### Crystals that contain calcium screened for a target band gap

We look for a crystal with a band gap of 1.71 eV, within 0.20 eV, among 8 crystals that contain calcium. Candidates are calculated one at a time with WC, using GPAW. Before these calculations, the structures were relaxed with PBEsol.

Each candidate's mean atomic mass is already available and is shown in the table below.

| candidate | structure | mean atomic mass (u) |
|---|---|---|
| Ca2TiPbO6 | I4/m | 43 |
| CaC2 | C2/c | 21 |
| CaZrO2F2 | R3m | 34 |
| CaPb | P4/mmm | 124 |
| Ca2Si2P3Br3 | Cm | 47 |
| SrCaF4 | Fd-3m | 34 |
| CaSi2 | R-3m | 32 |
| CaMn2Sb2 | P-3m1 | 79 |

Since earlier results for crystals that contain calcium mostly pair a higher mean atomic mass with a smaller band gap, the mean atomic mass of each candidate serves as a guide to its band gap.

Starting with Ca2Si2P3Br3, the calculated band gap is 0.00 eV.

That is too low. A candidate with a lower mean atomic mass is needed, so CaC2 (21 u) comes next and gives 1.81 eV.

With this result, the search for a crystal near 1.71 eV is complete.